## Looking through crystals that contain carbon for a set value of effective hole mass

Runs with PBEsol in GPAW are made on 11 crystals that contain carbon, one candidate at a time, to find one with an effective hole mass of 1.173 mₑ to within 0.070 mₑ. These runs used structures relaxed previously with PBE. The band gap of each candidate is known from earlier calculations:

| candidate | structure | band gap (eV) |
|---|---|---|
| GeSiC2 | P-4m2 | 1.420 |
| SiSnC2 | P-4m2 | 1.021 |
| GeSiC2 | P6_3mc | 1.765 |
| Si2GeCO8 | P3 | 4.040 |
| TiCO4 | I4_1/amd | 2.004 |
| HfTiSi8C10 | Cm | 0.942 |
| SiCO4 | I-4 | 6.827 |
| SiPbC2 | P-4m2 | 0.914 |
| ZnCO3 | R-3c | 3.479 |
| ZrSi2C3 | P6_3mc | 0.584 |
| TiSiC2 | P-4m2 | 0.355 |

Among crystals that contain carbon, a larger band gap has mostly gone with a larger effective hole mass in earlier results. The search uses this as a guide.

The calculation for SiCO4, the first candidate, gives 3.567 mₑ.

Above target, hence a candidate with a smaller band gap: TiCO4, with 2.004 eV, giving 1.954 mₑ.

As the result is above the target, the next candidate should have a smaller band gap. TiSiC2, at 0.355 eV, comes out at 1.221 mₑ.

That matches the target of 1.173 mₑ. Search closed after three runs.